Which of 8 crystals of space group C2 has a band gap of 4.222 eV, within 0.200 eV? We answer this one candidate at a time. Each calculation uses optB86b-vdW in VASP 6.6.1. The crystal structures were relaxed beforehand with PBE. Below, each candidate appears with its known mean atomic mass.

| candidate | mean atomic mass (u) |
|---|---|
| Si2GeCO8 | 22.40 |
| Pb6Te3Se2S | 151.33 |
| HfTiSi2Ge2 | 71.30 |
| SiGeO4 | 27.45 |
| Ge2SnO6 | 40.00 |
| Cd6Te3Se2S | 103.94 |
| TiTaSi2Ge2 | 71.71 |
| Nb2S5 | 49.44 |

For crystals of space group C2, mean atomic masses and band gaps mostly move in opposite directions in earlier results. So a higher mean atomic mass points to a smaller band gap. The choice follows this rule. We start with Ge2SnO6. The result is 2.424 eV. The result lies below the target. So we move to a lower mean atomic mass. Si2GeCO8, with 22.40 u, gives 4.481 eV. A linear estimate asks for a mean atomic mass of about 24.62 u. Of the remaining crystals, SiGeO4 is nearest, with 27.45 u. This gives 4.125 eV. SiGeO4 gives 4.125 eV, which meets the target. The answer is SiGeO4, after three runs.